A search was made for the pressure at which the lattice parameter c of V4CN3 (P3m1) equals 10.8269 Å to within 0.0009 Å, using SevenNet-l3i5 as implemented in SevenNet 0.13.0. Calculations are available only at 0, 1.5, 3 and 4.5 GPa, so the search is confined to these settings.

The value obtained at 0 GPa, the starting point, is 10.8194 Å. With the first run placed at one end of the range of settings and its result too low, the remaining candidates all lay on one side, and the following run, at 1.5 GPa, gave 10.8271 Å. This lies within the tolerance, and the search ended there. By interpolation, the value would equal 10.8269 Å precisely at approximately 1.46 GPa.